# Finding the biaxial strain in the (110) plane that gives Zn2SeS (P-4m2) the wanted band gap

In this exercise, the biaxial strain in the (110) plane is varied until the band gap of Zn2SeS (P-4m2) lies within 0.002 eV of 1.487 eV. The band gap is calculated with PBE in VASP. Runs can only be set up at the following settings: -1.5, -0.75, 0, +0.75 and +1.5 %.

We start at -0.75 % and obtain 1.482 eV. With the result below the target and only one run done, the direction is unclear. A run at 0 % gives 1.475 eV. Next, a linear estimate from the last two runs gives about -1.29 %, so the run is made at -1.5 %. It gives 1.487 eV. With this, the result is within the tolerance and we stop after three runs.